# A search of crystals of space group I4/mmm by elastic constant C11

The goal is to find which of 10 crystals of space group I4/mmm has an elastic constant C11 of 409 GPa, within 20 GPa. The elastic constant C11 is calculated with PBEsol in the unnamed code, one candidate at a time. Earlier calculations give the mean nearest-neighbour distance for every candidate. We collect them in the following table.

| candidate | mean nearest-neighbour distance (Å) |
|---|---|
| Nb2Ru | 2.7416 |
| Nb2MoCN2 | 2.1514 |
| Sr2Ti2P2OF2 | 2.3262 |
| TiW2 | 2.6981 |
| Ru8W | 2.6608 |
| AgPdSn | 2.7159 |
| Ti2VCN2 | 2.0692 |
| Ni8W | 2.4736 |
| Cu2AgAu | 2.6668 |
| La2Sb | 3.2760 |

We use a trend to guide the search. For crystals of space group I4/mmm, earlier results link a larger mean nearest-neighbour distance to a lower elastic constant C11 in most cases.

I started with Ti2VCN2. The calculation gives 599 GPa. This is too high. The next choice is Ni8W, which has a larger mean nearest-neighbour distance of 2.4736 Å. Its result is 420 GPa. This crystal meets the target. No further candidates need to be checked.